Finding the biaxial strain in the (001) plane at which Li6BrClO2 (P4/mmm) reaches a set density

I want the biaxial strain in the (001) plane that brings the density of Li6BrClO2 (P4/mmm) to 2.66 g/cm³, within 0.01 g/cm³, and I find it through PBEsol calculations in Quantum ESPRESSO. The workflow only runs at a fixed set of settings, so I can choose among -2, -1, 0, +1 and +2 % and no other values.

At +1 %, the first calculation yields 2.63 g/cm³.

The value so far is too low. Since stretching a crystal usually lowers its density, I moved to -1 %, which gave 2.70 g/cm³.

A straight line through the last two runs reaches the target at about +0.1 %. The nearest available setting is 0 %, which gives 2.67 g/cm³.

That is within the tolerance, so the search stops here.